Out of 8 crystals that contain palladium, which one has a net spin moment per atom of 0.6 μB within 0.1 μB? Candidates are calculated one at a time with PBEsol in Quantum ESPRESSO 7.5 to answer this. The crystal structures were relaxed beforehand with PBE.

From earlier calculations, the density of states near the Fermi level of each candidate is already known:

| candidate | structure | DOS within 0.2 eV of the Fermi level (states/eV per atom) |
|---|---|---|
| Ni3Pd | P-6m2 | 2.101 |
| MnCoPd2 | Pmmm | 0.854 |
| Co7Pd3 | P3m1 | 0.918 |
| Fe2PdPt | P4/mmm | 0.669 |
| Co2NiPd | Pmm2 | 1.042 |
| MnFe3CoPd3 | Pmm2 | 0.918 |
| Co2PdPt | Cmmm | 1.227 |
| FeNiPdPt | Cmmm | 1.032 |

In earlier results for crystals that contain palladium, those with a higher density of states near the Fermi level have mostly had a smaller net spin moment per atom, and this guides the choice here. MnCoPd2 was calculated first and gives a net spin moment per atom of 1.6 μB. Being too high, this calls for a candidate with a density of states near the Fermi level that is higher. Ni3Pd, at 2.101 states/eV per atom, gives 0.6 μB. This is the one we were after, which ends the search after two runs.